Out of 8 crystals of space group P6_3/mmc, the search looks for one with a density of 6.0 g/cm³ ± 0.1 g/cm³. Each candidate is calculated in turn with SevenNet-l3i5 in SevenNet.

The candidates and their known mean atomic mass are as follows.

```
candidate  mean atomic mass (u)
Ti3In                        65
TaCr2                        95
GaCuO2                       41
Li3Ag                        32
TlCuO2                       75
AgBiO2                       87
AlCuO2                       31
InCuO2                       53
```

The search draws on a tendency seen in earlier results for crystals of space group P6_3/mmc, where those with a higher mean atomic mass mostly also have a higher density. For AgBiO2, the first crystal calculated, the density is 7.6 g/cm³. As the result exceeds the target, the next candidate should have a lower mean atomic mass. Ti3In, with 65 u, yields 5.9 g/cm³. With this result the target of 6.0 g/cm³ is met within the tolerance, and this crystal is therefore the answer.